Here the target is a formation energy of -1.9613 eV/atom, within 0.1000 eV/atom. There are 12 crystals that contain lutetium to choose from. We work through them one at a time with LDA in VASP 6.6.1.

Each candidate's volume per atom is already known from earlier work. Here they are.

```json
[
  {"candidate": "LuYN2 (P4/mmm)", "volume per atom (Å³)": 13.348},
  {"candidate": "LuIn3 (Cu3Au type)", "volume per atom (Å³)": 22.324},
  {"candidate": "LuTaO4 (Cmc2_1)", "volume per atom (Å³)": 12.652},
  {"candidate": "LuGaO3 (R3c)", "volume per atom (Å³)": 10.846},
  {"candidate": "LaLu3N4 (Pm-3m)", "volume per atom (Å³)": 14.043},
  {"candidate": "Lu2ScNb (Pmm2)", "volume per atom (Å³)": 22.361},
  {"candidate": "LuFe4P12 (Im-3)", "volume per atom (Å³)": 13.195},
  {"candidate": "Lu2Au2GeSn (P3m1)", "volume per atom (Å³)": 20.268},
  {"candidate": "Lu2TaN3O (Immm)", "volume per atom (Å³)": 12.803},
  {"candidate": "LuTaGe2O6 (Fm-3m)", "volume per atom (Å³)": 13.173},
  {"candidate": "LaLuAl2O6 (Imm2)", "volume per atom (Å³)": 10.095},
  {"candidate": "Lu2ScGaS6 (P-6m2)", "volume per atom (Å³)": 21.692}
]
```

For crystals that contain lutetium, earlier results link volume per atom and formation energy. Where the volume per atom is larger, the formation energy is mostly higher too. That steers the search.

First up is Lu2ScNb, with a result of 0.1695 eV/atom.

That is too high. So we pick a crystal with a smaller volume per atom: LaLu3N4, whose volume per atom is 14.043 Å³. It gives -1.9489 eV/atom.

That is the crystal we wanted. It took two runs.